Which biaxial strain in the (110) plane gives CuCl (zinc blende) the wanted in-plane stress

Here is how I found the biaxial strain in the (110) plane at which CuCl (zinc blende) has an in-plane stress of -0.7 GPa, to within 0.1 GPa. All runs were done with PBE+D3(BJ) in GPAW. Bear in mind that the calculations can be set up at -1.5, -0.75, +0.75 and +1.5 % and at no other settings.

I started at +1.5 % and got 0.7 GPa. Since the value was too high and more stretching needs more tensile stress, the sensible next step was +0.75 %. It gave 0.4 GPa. The last two runs, joined by a straight line, point to about -2.00 %. I ran the nearest setting available, -1.5 %, which came out at -0.7 GPa. Since this lies within the tolerance, the search was complete after three runs.